Question: which of 10 crystals of three elements has an effective hole mass of 1.8 mₑ, within 0.1 mₑ? The effective hole mass is calculated with PBEsol in GPAW 26.7.0, one candidate at a time. Before these calculations, the structures were relaxed with LDA.

Below is the minimum direct gap for each candidate, taken from earlier calculations.

| candidate | minimum direct gap (eV) |
|---|---|
| CsGe3P3 (Pmc2_1) | 1.268 |
| Zn3TeS2 (P3m1) | 0.313 |
| WAs2O7 (P2_1/c) | 2.753 |
| NaGe3P3 (Pmc2_1) | 1.337 |
| SnSiO3 (Amm2) | 2.427 |
| HfSiC2 (P3m1) | 1.265 |
| Si2N2O (Cmc2_1) | 5.245 |
| LiGe3P3 (Pmc2_1) | 0.992 |
| TiOF2 (P4/mmm) | 2.050 |
| ZrHf3O8 (P-4m2) | 4.362 |

In crystals of three elements, the effective hole mass is mostly larger where the minimum direct gap is larger. Earlier results show this, and we use it to choose. HfSiC2 is calculated first. It gives 0.8 mₑ. Too low. Next comes a crystal with a larger minimum direct gap, ZrHf3O8 (4.362 eV). Result: 1.1 mₑ. The last result is too low. So a crystal with a larger minimum direct gap is next: Si2N2O, with 5.245 eV. It gives 2.0 mₑ. The search ends without a match. The results so far and the search rule place the wanted minimum direct gap between 4.362 eV and 5.245 eV. No untried candidate has a minimum direct gap in that range. The closest result was that of Si2N2O, at 2.0 mₑ.